For ScRuGe (P-62m), we want a density of 7.492 g/cm³ (within 0.010 g/cm³) and ask which biaxial strain in the (0001) plane gives it. Calculations with LAK in VASP were used to find out. Only the settings -3.6, -2.4, -1.2 and 0 % were possible for the runs.

The run at 0 % comes out at 7.258 g/cm³. Our current value is too low. From physics we expect that stretching a crystal usually lowers its density. Following that, we chose -1.2 %, and it gave 7.335 g/cm³.

The linear estimate from the last two runs is about -3.6 %. We used -3.6 %, the nearest available setting, which gives 7.495 g/cm³. This meets the target of 7.492 g/cm³ within the tolerance, which ends the search.